### Finding the strain along [010] under uniaxial stress that gives ZrTiO4 (Pmmm) a target transverse strain

Target: a transverse strain of -0.14 % ± 0.03 % for ZrTiO4 (Pmmm). The setting varied is strain along [010] under uniaxial stress, and each run is a PBEsol calculation in VASP. The available settings are limited to -2.4, -1.2, +1.2 and +2.4 %.

A first calculation at -1.2 % returns 0.17 %. The current value is too high, and a crystal that is stretched in one direction usually shrinks across it. The search therefore continued with +2.4 %, which produced -0.29 %.

The last two runs, joined by a straight line, point to about +1.2 %. Taking the nearest available setting, +1.2 %, gives -0.15 %. This meets the target within the tolerance, and the search finished after three runs.

For reference, the runs are summarised below in the order in which they were performed.

```
strain (%),transverse strain (%)
-1.2,0.17
2.4,-0.29
1.2,-0.15
```